# The share of Br replaced by Cl at which CsLiBr2 (P4/nmm) reaches a set lattice parameter a

The task is to find the share of Br replaced by Cl at which the lattice parameter a of CsLiBr2 (P4/nmm) reaches 4.981 Å, within 0.020 Å. Calculations with PBE in GPAW answer this. Calculations are available only at 0, 25, 50, 75 and 100 %.

At 0 %, the first run gives 5.230 Å.

The first run used an extreme setting. Its value was too high. Only settings on one side remain. The next run uses 25 %. It gives 5.192 Å.

The value moved toward the target but did not reach it. A run further on, at 75 %, gives 5.044 Å.

A linear estimate from the last two runs puts the target near 96 %. The closest setting that can be used is 100 %. The run there gives 4.939 Å.

No setting meets the tolerance. The target of 4.981 Å falls between the results for 75 % and 100 %. These two settings are neighbours. 100 % comes closest, at 4.939 Å. Linear interpolation puts the target at about 90 %.